Our aim was to locate the pressure at which HfNiSn (half-Heusler) has a maximum zone-centre phonon frequency without LO shift of 251.81 cm⁻¹, allowing a deviation of 2.00 cm⁻¹, and we did this through a series of PBEsol calculations in VASP. The set of settings we were able to run comprises 0, 4, 8 and 12 GPa and nothing else.

A first run at 0 GPa yielded 230.51 cm⁻¹. After the first run, made at an extreme of the range, came out too low, the direction of the search was fixed, and the following run at 4 GPa produced 241.53 cm⁻¹. The last two runs, joined by a straight line, point to about 7.7 GPa. At 8 GPa, the nearest setting we could use, the calculation gave 251.63 cm⁻¹. The run at 8 GPa gave 251.63 cm⁻¹, which satisfies the target of 251.81 cm⁻¹. In total the search took three runs.